At what pressure does the lattice parameter c of Sc2TaNbO8 (Pnc2) come to 12.0950 Å, within a tolerance of 0.0100 Å? Calculations with MACE-MPA-0 in MACE are used to find out. Calculations for this entry are available only at 0, 4, 8, 12 and 16 GPa.

The search begins at 0 GPa, where the result is 12.2504 Å.

The value so far is too high, and since pressure usually shortens the lattice parameters, the next setting to try is 8 GPa, which gives 12.0952 Å.

The result lies within the allowed deviation from the target, so the search ends after two runs.